# A target density in crystals of space group P2/m that contain selenium

Which of these 14 crystals of space group P2/m that contain selenium has a density of 8.188 g/cm³, within 0.100 g/cm³? We'll check them one by one, using PBE+D3(BJ) in VASP 6.6.1.

Here's the mean atomic mass of each candidate. That part is known already.

```
candidate    mean atomic mass (u)
ScNbSe4                     75.62
NbPt3Se8                   109.16
Bi2As2Te5Se                128.48
HfTiTe2Se2                 106.58
Pt3ReSe2S6                  93.48
VPtTe2Se2                  109.86
NbSnSe4                     87.92
Bi2TeSeS                   131.32
ZrSnSe2S2                   72.00
HfSeS                       96.51
Pt3SnSe6S2                 103.49
NbVSn2Se8                   84.42
TiSn3Se8                    86.31
ZrTiTe2Se2                  92.04
```

Earlier results on crystals of space group P2/m that contain selenium tell us something. Mean atomic masses and densities mostly rise together there. A higher mean atomic mass points to a higher density. That guides the search.

The first run is HfSeS, and it gives 6.985 g/cm³. The value is too low, so we move to a higher mean atomic mass. We take VPtTe2Se2 (109.86 u) and get 8.138 g/cm³. This crystal fits. The search ends here.